The target is a uniaxial stress of -1.20 GPa for AlIn2Sb3 (P3m1), within 0.10 GPa. The setting to vary is the strain along [11-20] under uniaxial stress. Each run uses PET-MAD-S 1.6 in UPET. Runs are possible only at -2, -1, +1 and +2 %.

The first run is at -1 %. It gives -0.60 GPa. The result is too high. Recall that more stretching needs more tensile stress. We therefore try -2 % and get -1.20 GPa. The value lies within the tolerance, so we stop.